This study searches among 13 crystals of four elements for one with a maximum zone-centre phonon frequency without LO shift of 355.3 cm⁻¹, to within 20.0 cm⁻¹, calculating candidates one by one with PBE in the unnamed plane-wave code. Previous calculations supply the bulk modulus of all candidates, as shown in the table below.

| candidate | structure | bulk modulus (GPa) |
|---|---|---|
| Na2FeCoF6 | C2/m | 57 |
| Sc4Al3InN8 | C2/m | 200 |
| Sc4AlGaN6 | C2 | 203 |
| HgSnCO | R3m | 98 |
| SnPb2Te2Se | P-3m1 | 42 |
| ZnSnPF | P4/mmm | 47 |
| MgSnPb4Te6 | P-3m1 | 40 |
| Ba2TiPbO6 | P4mm | 103 |
| YScAlN3 | P3m1 | 190 |
| Ga4SbAsP2 | R3m | 61 |
| ScAlAg2O4 | P-3m1 | 134 |
| Sc2Nb2AgAu | Cm | 110 |
| MgScTlAg | F-43m | 64 |

Previous work on crystals of four elements indicates that a higher bulk modulus usually accompanies a higher maximum zone-centre phonon frequency without LO shift. This relation helps decide which candidate to try next.

We begin with YScAlN3, for which the calculation gives 647.3 cm⁻¹. The value is above the target. The next candidate therefore has a lower bulk modulus: Ba2TiPbO6, at 103 GPa, gives 686.2 cm⁻¹. Against the rule of thumb, Ba2TiPbO6 gave a value further from the target. The bulk modulus alone does not decide the outcome, and the search goes on. To bring the value down toward the target, we move to a lower bulk modulus with MgSnPb4Te6, whose bulk modulus is 40 GPa. Its result is 191.0 cm⁻¹. A straight line through the last two results puts the target at a bulk modulus of about 61 GPa. Of the crystals left, Ga4SbAsP2 comes nearest (61 GPa), and it gives 343.4 cm⁻¹. This crystal meets the requirement, and the search is complete after four runs.